Here the question is which of 9 crystals that contain scandium reaches a formation energy of −1.0139 eV/atom within 0.1000 eV/atom, answered by calculating one candidate at a time with PBE in CP2K 2026.2. The mean nearest-neighbour distance of each candidate, known from earlier calculations, is listed in the following table.

| candidate | structure | mean nearest-neighbour distance (Å) |
|---|---|---|
| LaScO3 | P2/m | 2.1984 |
| Li3Sc | Cu3Au type | 3.1313 |
| ScAl2BiO6 | P-3m1 | 1.9534 |
| Sc3In2N5 | I4/mmm | 2.2505 |
| ScBN2 | R3m | 1.7103 |
| ScGe2Sb3Te4Se4 | C222 | 2.8749 |
| ScAlGa2O6 | R3 | 1.9408 |
| ScHf2Nb | Pmm2 | 3.0614 |
| Sc2AlRuO6 | R3 | 1.9744 |

For crystals that contain scandium, earlier results indicate that the formation energy is mostly higher where the mean nearest-neighbour distance is larger. This relation was used to choose candidates.

The search opens with ScHf2Nb, whose formation energy comes out at 0.0883 eV/atom.

Too high. A crystal with a smaller mean nearest-neighbour distance is chosen, ScGe2Sb3Te4Se4 (2.8749 Å), and gives −0.2848 eV/atom.

As the value is above the target, Sc3In2N5 is chosen next for its smaller mean nearest-neighbour distance of 2.2505 Å, and it gives −1.0485 eV/atom.

Hence this crystal is the one being looked for, and no further candidates need to be examined.